Setting the Poisson's ratio of PbTe (rock salt) by varying the share of Pb replaced by Hg

Using PBEsol in VASP 6.6.1, we search for the share of Pb replaced by Hg at which the Poisson's ratio of PbTe (rock salt) equals 0.299, give or take 0.005. Since calculations could be done at 0, 25, 50 and 75 % only, the question must be answered among these values.

The first run, at 0 %, gives 0.247. Too low at the outermost setting: the remaining candidates all lie on one side. Moving to 25 %, we obtain 0.302. Since this is within the tolerance of the target value, the search is complete after two runs.